Runs with PET-OMAD-S in UPET 0.3.1 determine at which biaxial strain in its plane the mean nearest-neighbour distance of MoSe2 (single layer) equals 2.497 Å, within 0.002 Å. Our setup supports runs at -3, -1.5, 0, +1.5 and +3 % only.

A first run at 0 % returns 2.514 Å. The value so far is too high. Since stretching a crystal usually moves its atoms apart, the search moves to -1.5 %, which gives 2.505 Å.

A straight line through the last two runs reaches the target at about -2.8 %. The nearest available setting is -3 %, which gives 2.496 Å. The result matches the target of 2.497 Å within the tolerance, and the search stops after three runs.